Finding the biaxial strain in the (001) plane that gives NiGe (Pnma) a chosen volume per atom

For NiGe (Pnma), the task is to find the biaxial strain in the (001) plane at which the volume per atom equals 13.67 Å³ to within 0.01 Å³. The runs below are SevenNet-0 calculations done in SevenNet 0.13.0. Calculations are available at -1, 0, +1 and +2 % and at no other settings.

The first run, at 0 %, gives 13.64 Å³. We know that stretching a crystal usually gives it more volume. With the current value too low, this points to +2 % as the next setting, which gives 13.72 Å³. The last two runs define a straight line, which crosses the target at about +0.7 %. At +1 %, the nearest available setting, the result is 13.67 Å³. Since this is close enough to 13.67 Å³, the search is complete.